# Matching a required Debye temperature within crystals of three elements

Target: Debye temperature of 303.3 K (tolerance 10.0 K). Candidates: 13 crystals of three elements. Method: PBEsol, GPAW 26.7.0, one candidate per run.

Earlier calculations give the following volume per atom for each candidate.

\begin{tabular}{lr}
\hline
candidate & volume per atom (Å³) \\
\hline
KIrS2 (P-3m1) & 19.9 \\
LuMg3Sc2 (P-3m1) & 23.3 \\
In3As2N (I-4m2) & 23.2 \\
CaAg2S2 (P-3m1) & 19.9 \\
KTlI2 (P-3m1) & 42.0 \\
TaAlCo2 (P4/mmm) & 12.5 \\
MgCdF4 (Cmmm) & 13.1 \\
NaInTe2 (R-3m) & 29.5 \\
CaMoS4 (I4\_1/a) & 23.1 \\
CdSe3C (R-3c) & 22.7 \\
MgHg2S3 (I-4m2) & 24.5 \\
AlCo3C (Pm-3m) & 10.1 \\
AlGaRu2 (P4/mmm) & 13.3 \\
\hline
\end{tabular}

Trend used for selection, valid for crystals of three elements: a larger volume per atom usually goes with a lower Debye temperature, according to earlier results. For AlGaRu2, the first candidate, the calculation gives 485.6 K. The value is too high. LuMg3Sc2, whose volume per atom is larger at 23.3 Å³, is calculated next and gives 304.7 K. The crystal sought has been found, after two runs.